Adjusting pressure to reach a set band gap in Si5GeN8 (R-3m)

For Si5GeN8 (R-3m), the pressure was sought at which the band gap equalled 2.472 eV to within 0.005 eV. The runs used rev-vdW-DF2 in CP2K. Before these calculations, the structures had been relaxed with PBE. The set of settings at which runs could be made was restricted to 0, 1.5, 3 and 6 GPa.

A first calculation was made at 3 GPa. The result was 2.424 eV.

The value was below the target. Since one run gave no direction, a second run followed at 6 GPa, giving 2.470 eV.

With the result within the tolerance around the target of 2.472 eV, the search was complete after two runs.